The task: find one of 10 crystals that contain oxygen whose band gap is 1.6 eV, within 0.2 eV. We calculate candidates one by one with PBEsol+D3(BJ) in Quantum ESPRESSO. All structures are first relaxed with r2SCAN. Only then do we compute the values. For all candidates the mean atomic mass is known in advance. Here it is:

```
candidate,structure,mean atomic mass (u)
In4CO4,Cmc2_1,59.48
Si2N2O,Cmc2_1,20.04
SrPbO3,I4/mcm,68.56
MgZn3O4,Pm,35.56
Ga4CO4,Cmc2_1,39.43
Mg5ZnO6,Cmmm,23.57
NaLaSn2O6,Fm-3m,49.53
Sr4As2O,I4/mmm,73.76
CaPbO3,I4/mcm,59.05
Si3GeO8,P2,23.74
```

Earlier data on crystals that contain oxygen show a trend. Those with a higher mean atomic mass mostly have a smaller band gap. We let this trend guide the search.

Candidate one is Si3GeO8. The calculation gives 4.3 eV. This is too high. So we pick a crystal with a higher mean atomic mass: CaPbO3, with 59.05 u. It gives 0.2 eV. A straight line through the last two results puts the target at a mean atomic mass of about 46.99 u. NaLaSn2O6 comes nearest among those left, with 49.53 u. It gives 1.6 eV. This is within the tolerance of the target, and the search stops after three runs.